The question here is at which biaxial strain in the (0001) plane the volume per atom of Mg2ZnO3 (P-3m1) comes within 0.020 Å³ of 9.465 Å³. I answered it with PET-OMat-S calculations in UPET. I can only run the calculation at the following settings: -2.4, -1.6, -0.8 and 0 %.

I started at 0 %, which gives 9.831 Å³. The current value is too high. From physics, stretching a crystal usually gives it more volume. The next setting is therefore -1.6 %, and there the value is 9.594 Å³. The linear estimate from the last two runs is about -2.47 %. I used -2.4 %, the nearest setting available, and it gives 9.477 Å³. I accepted this value, since it lies within the tolerance, and made no further runs.